Searching crystals of space group Fm-3m for a given minimum direct gap

This search goes through 11 crystals of space group Fm-3m for a minimum direct gap of 2.654 eV, within 0.200 eV. HSE06 calculations in VASP treat one candidate at a time. The crystal structures were relaxed beforehand with r2SCAN.

Candidates with their known mean atomic mass:

| candidate | mean atomic mass (u) |
|---|---|
| K2SnI6 | 106.48 |
| Cs2SnBr6 | 95.99 |
| BaSrHf2O6 | 67.79 |
| TiSnF6 | 35.07 |
| K2SnF6 | 34.54 |
| Tl2PtCl6 | 90.73 |
| Na3InF6 | 29.78 |
| Na3GaF6 | 25.27 |
| SbF3 | 44.69 |
| Sr2ScNbO6 | 40.91 |
| Ba2ZrHfO6 | 64.04 |

Among crystals of space group Fm-3m, a higher mean atomic mass has mostly gone with a smaller minimum direct gap in earlier results. The choice follows this trend. Starting with Na3InF6 gives 7.005 eV. Since the value is too high, Tl2PtCl6 is tried next for its higher mean atomic mass of 90.73 u. It gives 2.752 eV. A match. Search finished after two runs.